For Te2Se7 (P1), the pressure is varied until the mean nearest-neighbour distance is 2.5287 Å within 0.0009 Å. All runs use PBEsol in VASP. The available settings are limited to 0, 0.5, 1 and 2 GPa.

The search starts at 0 GPa, with a result of 2.5107 Å.

Run one, at the limit of the range, gave too low a value, which leaves the settings on one side. Of these, 1 GPa is next and yields 2.5210 Å.

Taking the last two runs as a straight line, the target falls at about 1.75 GPa. The closest setting available, 2 GPa, yields 2.5292 Å.

That is close enough to the target, so the search stops here.

For reference, the complete sequence of runs is tabulated below.

| pressure (GPa) | mean nearest-neighbour distance (Å) |
|---|---|
| 0 | 2.5107 |
| 1 | 2.5210 |
| 2 | 2.5292 |